### The formation energy of crystals of four elements: locating a crystal with a wanted value

Here it is shown how one of 8 crystals of four elements can be found with a formation energy within 0.050 eV/atom of -1.417 eV/atom. Each calculation is made with LDA in SIESTA and covers a single candidate. Earlier calculations have provided the mean nearest-neighbour distance of all candidates. They are collected in the following table.

```
candidate           mean nearest-neighbour distance (Å)
Zn3Hg3Te5Se (P3m1)                               2.6652
In4SbAs2N (Pm)                                   2.4198
In2AgAuS4 (I-4)                                  2.4721
ReWSn2S8 (P3m1)                                  2.4925
SrHfBiSb5 (P4/mmm)                               3.2069
TiTlSeO (Pmm2)                                   2.2462
AlGaPbO4 (Cc)                                    1.8511
GaInSeS (P-6m2)                                  2.4730
```

In earlier results for crystals of four elements, crystals with a larger mean nearest-neighbour distance mostly showed a higher formation energy. Candidates are therefore picked with this trend in mind.

To begin with, the formation energy of AlGaPbO4 is calculated. It is -2.324 eV/atom. A larger mean nearest-neighbour distance should bring the value up, so TiTlSeO is chosen, with 2.2462 Å. Its result is -1.450 eV/atom. With this crystal the target is reached, so no further candidates need to be calculated.